The question is at which pressure the lattice parameter a of YAl7N8 (P4/mmm) reaches 3.001 Å, within 0.001 Å. I approached it with PBEsol calculations in GPAW. It should be said that the calculations are restricted to 0, 1.5, 3 and 4.5 GPa.

At 0 GPa, the calculation gives 3.015 Å.

Because pressure usually shortens the lattice parameters, and the current value is too high, the appropriate next step is 3 GPa. The run there gives 3.001 Å. The result is within the tolerance, which ends the search after two runs.